Which of 11 crystals of space group Cm has a density of 13.9 g/cm³, within 0.4 g/cm³? The density is calculated with PBEsol in Quantum ESPRESSO, one candidate at a time.

The mean atomic mass of each candidate, known beforehand, is listed below.

```
candidate   mean atomic mass (u)
Al3Ga2P4N                     36
Zn2Cd3S5                      63
MnZnTe2                       94
Cd4TeSe3                     102
HfTa2Nb2C5                    79
Cd2TeS                        96
In4AsP3                       78
Hg4TeSeS2                    134
In3AsP2                       80
Ta2W2Mo                      165
Sn2Pb2SeS3                   103
```

The mean atomic mass serves as a guide here, since earlier results for crystals of space group Cm show that a higher mean atomic mass mostly comes with a higher density.

Starting with Cd4TeSe3, the density comes out at 5.7 g/cm³.

Below the target. Next is Ta2W2Mo, whose mean atomic mass is higher at 165 u, with a result of 16.9 g/cm³.

A straight line through the last two results puts the target at a mean atomic mass of about 148 u. Nearest among the rest is Hg4TeSeS2 (134 u), which gives 7.8 g/cm³.

The search for the target of 13.9 g/cm³ ends without a result. Based on the results and the guiding rule, the mean atomic mass should be between 134 u and 165 u. None of the untried candidates has a value there. The best result was 16.9 g/cm³, for Ta2W2Mo.